Which biaxial strain in the (11-20) plane gives NiO (R-3m) a mean nearest-neighbour distance of 2.069 Å? The tolerance is 0.003 Å. Runs with rigid-ion Morse in LAMMPS settle this. Each run must use one of the settings -2.4, -1.2, 0, +1.2 and +2.4 %.

The first run, at 0 %, gives 2.095 Å. It is known that stretching a crystal usually moves its atoms apart. The value reached so far is too high. The next run therefore uses -2.4 %. Its result is 2.045 Å. A linear estimate from the last two runs puts the target near -1.2 %. The run is made at -1.2 %, the closest setting. The result is 2.070 Å. This value counts as a match for the target of 2.069 Å. The search ends here.